The question here is at which strain along [100] under uniaxial stress the volume per atom of TiVSi3Ge (C2) reaches 13.797 Å³, within 0.010 Å³. We answer it with SevenNet-l3i5 calculations in SevenNet. Calculations are possible at -3.6, -2.4, -1.2 and 0 %, and at no other settings.

At -2.4 %, the first calculation comes out at 13.665 Å³. The current result is too low. It is known that stretching a crystal usually gives it more volume, so the search continues with 0 %. This gives 13.802 Å³. That is close enough to 13.797 Å³, and the search ends after two runs.